The search varies the pressure until the volume per atom of GeO2 (rutile) matches 9.113 Å³ within 0.020 Å³, using PBEsol in Quantum ESPRESSO. Runs are possible at 0, 3, 6, 9 and 12 GPa only.

At 0 GPa, the first calculation gives 9.440 Å³. The value so far is too high. Since pressure lowers the volume per atom, the search moves to 6 GPa, which gives 9.205 Å³. A straight line through the last two runs reaches the target at about 8.3 GPa. The nearest available setting is 9 GPa, and it gives 9.101 Å³. This result is close enough to 9.113 Å³, and the search ends after three runs.